Using the biaxial strain in the (001) plane to bring the minimum direct gap of LuScBr2O2 (P4mm) to a chosen value

We wanted to find the biaxial strain in the (001) plane at which LuScBr2O2 (P4mm) had a minimum direct gap of 3.899 eV, give or take 0.007 eV. For that we ran PBEsol in CP2K. The structures we used had already been relaxed with PBE+D3(BJ), a different method from the one used here. Only the settings -3.6, -2.4, -1.2 and 0 % are admissible for the calculations.

Our first try was at 0 %, which came out at 3.750 eV. That first run, at the outermost setting, gave a value that was too low. Nothing lay past it, so we went the other way to -1.2 %, and the result was 3.876 eV. Since the last step had not gone far enough, we went on past it to -2.4 %. That gave 3.913 eV. So the search ended without a setting that hit 3.899 eV. The results for -2.4 % and -1.2 % sat on either side of it, and no setting lay between those two. Neither was within the tolerance. The nearer was -2.4 %, giving 3.913 eV. By linear interpolation the target would have been reached at about -1.9 %.

All of the runs from above are collected in the table below, first to last.

```
strain (%)  minimum direct gap (eV)
0                             3.750
-1.2                          3.876
-2.4                          3.913
```